# Selection of crystals of space group F-43m with a given minimum direct gap

Which of 9 crystals of space group F-43m has a minimum direct gap of 6.27 eV, within 0.10 eV? The minimum direct gap is calculated with HSE06@PBE in GPAW 26.7.0, one candidate at a time. The geometries were taken from an earlier relaxation with PBE.

The mean atomic mass of each candidate is already known and is listed below.

```
candidate	mean atomic mass (u)
PtTeS	118.25
HfSnO4	60.20
Zr5SnN8	49.06
SiGe5N8	35.95
MgZnGa4O8	35.47
ZnSO4	26.91
K2MgSnO4	35.65
MoSBr	69.30
KSrHfBiO6	61.02
```

For crystals of space group F-43m, earlier results indicate that the minimum direct gap is mostly smaller where the mean atomic mass is higher. The choice of candidates follows this.

Starting with MoSBr, the result is 1.70 eV.

Being below the target, this calls for a lower mean atomic mass. ZnSO4, at 26.91 u, gives 6.20 eV.

This result lies within the tolerance, so this crystal is the one looked for.